The aim is to identify, among 11 crystals that contain ruthenium, a crystal whose degree of spin polarisation near the Fermi level is 37 % to within 2 %. Candidates are calculated one after another with LDA using Quantum ESPRESSO 7.5. The crystal structures were relaxed beforehand with PBEsol. The mean atomic mass of each candidate is already known and is listed below.

| candidate | mean atomic mass (u) |
|---|---|
| AlCoCuRu (P4mm) | 62.6 |
| CoNi2Ru (P-6m2) | 69.3 |
| Ta4Co4NiRu (P4/mmm) | 111.9 |
| Co6RhRu (Pmm2) | 69.7 |
| La2AlRuO6 (Fm-3m) | 50.2 |
| CoNiRu (I4mm) | 72.9 |
| CoRhRu2 (Pmm2) | 91.0 |
| Sr2RuSnO6 (Fm-3m) | 49.1 |
| NiCu2Ru (P4/mmm) | 71.7 |
| Co2NiRu (P4/mmm) | 69.4 |
| Sr2HfRuO6 (C2/m) | 55.1 |

For crystals that contain ruthenium, earlier results indicate that mean atomic mass and degree of spin polarisation near the Fermi level mostly move in opposite directions. Candidates with a higher mean atomic mass are therefore expected to have a lower degree of spin polarisation near the Fermi level. For Sr2HfRuO6, the first crystal calculated, the degree of spin polarisation near the Fermi level is 64 %. The value is above the target. Next comes a crystal with a higher mean atomic mass: CoNiRu, at 72.9 u. Its result is 6 %. On a straight line through the last two points, the target corresponds to a mean atomic mass of approximately 63.4 u. The nearest remaining crystal, AlCoCuRu (62.6 u), gives 36 %. This value lies within the tolerance, which identifies the crystal sought. The search stops after three runs.